This search covers 10 crystals of space group R-3. The goal is a band gap of 4.54 eV, within 0.10 eV. Candidates are calculated one at a time with revTPSS in VASP.

For each candidate, the formation energy is already known from previous calculations. The table collects them.

```
candidate	formation energy (eV/atom)
Li2TaSbO6	-2.191
LiBiO3	-1.238
Li2TaNbO6	-2.518
Li2TaAsO6	-2.072
ScInB2S6	-0.765
LaScB2S6	-1.166
YScB2S6	-1.161
LiNbO3	-2.399
LiTaO3	-2.624
Li2TaVO6	-2.393
```

Earlier results for crystals of space group R-3 show a trend. Those with a higher formation energy mostly have a smaller band gap. We use this to choose the next candidate. We begin with Li2TaAsO6, which gives 2.86 eV. Too low. We move to a lower formation energy and choose LiTaO3 (-2.624 eV/atom). The result is 4.48 eV. The result is close enough to the target. This crystal is the answer.